At which strain along [010] under uniaxial stress does the mean nearest-neighbour distance of MgZn2O3 (Cmc2_1) reach 1.9946 Å, to within 0.0004 Å? We answer this with PET-OMat-S calculations in UPET 0.3.1. Keep in mind that runs can be done only at -1.6, -0.8, 0, +0.8 and +1.6 %.

At +1.6 %, the first result is 2.0001 Å. Our value is too high. It is known that stretching a crystal usually moves its atoms apart. Following that, we try 0 % and obtain 1.9955 Å.

Still short of the target, so we move on to -0.8 %, which gives 1.9935 Å. The target of 1.9946 Å lies between the results for -0.8 % and 0 %, which are neighbours among the available settings. Neither is within the tolerance, so the search ends without a match. 0 % comes closest, at 1.9955 Å, and linear interpolation puts the target near -0.36 %.